This study seeks the biaxial strain in the (100) plane that brings the volume per atom of GaAl3As4 (P2/m) to 18.78 Å³, within 0.03 Å³, by means of SevenNet-l3i5 calculations with SevenNet 0.13.0. Runs could be performed exclusively at -1, 0, +1 and +2 %, and no intermediate settings were considered.

A first calculation is made at 0 %, giving 18.95 Å³. The value obtained so far is too high. Since stretching a crystal usually gives it more volume, the next run used −1 %, which gave 18.76 Å³. This falls within the tolerance, and the search is accordingly concluded.